**Adjusting the biaxial strain in the (0001) plane to obtain a given minimum direct gap in CaLiAlF6 (P-31c)**

The aim here is to find the biaxial strain in the (0001) plane that gives CaLiAlF6 (P-31c) a minimum direct gap of 7.87 eV within 0.01 eV. All calculations were done with PBEsol in Quantum ESPRESSO 7.5. Only -1.5, -0.75, 0, +0.75 and +1.5 % can be used as settings.

I started at 0 %, which gives 7.80 eV.

The first result lies below the target. To find out which way to go, I made a second run at -1.5 % and obtained 7.87 eV.

This falls within the tolerance, which ends the search after two runs.